Which of 15 crystals that contain oxygen has a minimum direct gap of 0.72 eV, within 0.10 eV? We calculate the minimum direct gap one candidate at a time with PBEsol in the unnamed code.

From earlier calculations, the formation energy is already known for every candidate:

<table>
<tr><th>candidate</th><th>structure</th><th>formation energy (eV/atom)</th></tr>
<tr><td>La2NbVO8</td><td>I-4</td><td>-3.12</td></tr>
<tr><td>HfGe2SnO8</td><td>I-4</td><td>-2.15</td></tr>
<tr><td>Ge3PbO8</td><td>Cmmm</td><td>-1.45</td></tr>
<tr><td>TaAlO4</td><td>Pc</td><td>-2.97</td></tr>
<tr><td>AlI3O9</td><td>P6_3</td><td>-0.96</td></tr>
<tr><td>SiGe3O8</td><td>C2/m</td><td>-1.99</td></tr>
<tr><td>Mg2SiGeO6</td><td>R3</td><td>-2.52</td></tr>
<tr><td>LaTaO4</td><td>I-4m2</td><td>-3.16</td></tr>
<tr><td>Ca2SnO4</td><td>P2_1/c</td><td>-2.41</td></tr>
<tr><td>NbBiO4</td><td>P-4m2</td><td>-1.94</td></tr>
<tr><td>Ba2NbBiO6</td><td>Amm2</td><td>-2.45</td></tr>
<tr><td>LiBiTeO6</td><td>Imma</td><td>-1.05</td></tr>
<tr><td>Na6WSnO8</td><td>P2</td><td>-1.89</td></tr>
<tr><td>GeSnO4</td><td>P-42_1m</td><td>-1.71</td></tr>
<tr><td>Sc2Pb3O5F2</td><td>I4/mmm</td><td>-2.42</td></tr>
</table>

Among crystals that contain oxygen, a higher formation energy has mostly gone with a smaller minimum direct gap in earlier results. We use that to guide the choice.

First up is Ca2SnO4, with a minimum direct gap of 2.62 eV. The value lies above the target, and Ge3PbO8, whose formation energy of -1.45 eV/atom is higher, is tried next. The result is 0.29 eV. The linear estimate from the last two results is a formation energy of about -1.63 eV/atom. We take GeSnO4, at -1.71 eV/atom the nearest one left, and get 0.98 eV. No candidate left to try has a formation energy between -1.71 eV/atom and -1.45 eV/atom, which is where the results so far and the search rule place the wanted crystal. The search therefore ends without finding it. For reference, the closest value was 0.98 eV, for GeSnO4.